To find a crystal with a formation energy of −0.7346 eV/atom within 0.0900 eV/atom among 12 crystals of space group P4/mmm, candidates are calculated one after another with MACE-MPA-0 in MACE 0.3.16. Earlier calculations provide the mean nearest-neighbour distance of all candidates, as summarized below.

```
candidate,mean nearest-neighbour distance (Å)
ZrTiPb2O6,2.18
HfCo2Si,2.50
YPbPS,2.88
Lu2NiSiS6,2.36
TiTa3Ru2,2.76
Ca2TiPbO6,2.15
SrCaPb2O6,2.30
BaHfGa2O6,2.08
Mg2HfTiO6,2.08
Zr2ZnPbO6,2.25
LaGa6Pd,2.66
TiGa3,2.82
```

Earlier results for crystals of space group P4/mmm show that those with a larger mean nearest-neighbour distance mostly have a higher formation energy, and this guides the choice of candidates. First, SrCaPb2O6 is calculated, giving a formation energy of −1.6918 eV/atom. This is too low, so a crystal with a larger mean nearest-neighbour distance is next: LaGa6Pd, with 2.66 Å. It gives −0.5459 eV/atom. Since the result exceeds the target, the next choice is HfCo2Si, whose mean nearest-neighbour distance of 2.50 Å is smaller. It yields −0.4759 eV/atom. The step to HfCo2Si led away from the target, against the rule of thumb, so the mean nearest-neighbour distance cannot be the whole story. The search carries on. With the result above the target, the search moves to a smaller mean nearest-neighbour distance and takes Lu2NiSiS6 (2.36 Å), which gives −0.7556 eV/atom. This crystal meets the target of −0.7346 eV/atom, so the search ends after four runs.